**Screening crystals that contain gallium to match a target Young's modulus**

In this example we had 14 crystals that contain gallium and wanted to find one with a Young's modulus of 149.5 GPa, within 6.0 GPa. We calculated the Young's modulus with MACE-MPA-0+D3(BJ) in MACE 0.3.16, one candidate at a time. Earlier calculations had given us the formation energy for each candidate. The table below lists them.

\begin{tabular}{lrr}
\hline
candidate & structure & formation energy (eV/atom) \\
\hline
Ga8Te2Se5S & Pm & -0.5339 \\
Ga4Sb2AsP & Pm & -0.2178 \\
Al3GaIn4As2P6 & Pm & -0.3036 \\
Zn2AlGaIn2O8 & R3m & -2.0432 \\
Zn2AlGa2InO8 & C2/m & -2.1041 \\
Ga2S5 & C2/m & -0.4540 \\
Al4Ga2In2Te3Se5 & Pm & -0.4778 \\
MgScGaO4 & Imma & -2.9080 \\
Sc3Al4GaN8 & Cm & -1.4584 \\
Ga4TeSe3 & Cm & -0.5220 \\
Lu2GaInO6 & R3 & -2.8939 \\
LaAl2GaO6 & R3 & -2.9660 \\
Al2GaIn4P7 & R3m & -0.2945 \\
GaInCdO4 & Imma & -1.7450 \\
\hline
\end{tabular}

Our choice was guided by earlier results for crystals that contain gallium. In those, a higher formation energy had mostly come with a lower Young's modulus.

The first candidate was Ga8Te2Se5S, and its Young's modulus came out as 49.0 GPa. This was too low, so next we chose a crystal with a lower formation energy: Zn2AlGa2InO8, whose formation energy is -2.1041 eV/atom. It gave 193.0 GPa. Using a linear estimate from the last two results, we expected the target at a formation energy of about -1.6298 eV/atom. Among the remaining candidates, GaInCdO4 was nearest, at -1.7450 eV/atom. It gave 123.0 GPa. A straight line through the last two results gave about -1.8809 eV/atom for the formation energy we needed. The closest candidate still available was Zn2AlGaIn2O8, at -2.0432 eV/atom, and it gave 151.9 GPa. That was close enough, and we had found the crystal we were after.